The task is to find the biaxial strain in the (111) plane at which the bulk modulus of InP (zinc blende) reaches 64.09 GPa, within 0.60 GPa. Each run is a PBEsol calculation in Quantum ESPRESSO. Calculations can be performed at -1.5, -0.75, 0, +0.75 and +1.5 % only.

The first run, at 0 %, gives 66.90 GPa. With one result too high and no direction known, the next run goes to +0.75 %. It gives 63.85 GPa. The result matches the target 64.09 GPa within the tolerance, so no further runs are needed. Between the runs, interpolation gives about +0.691 % for exactly 64.09 GPa.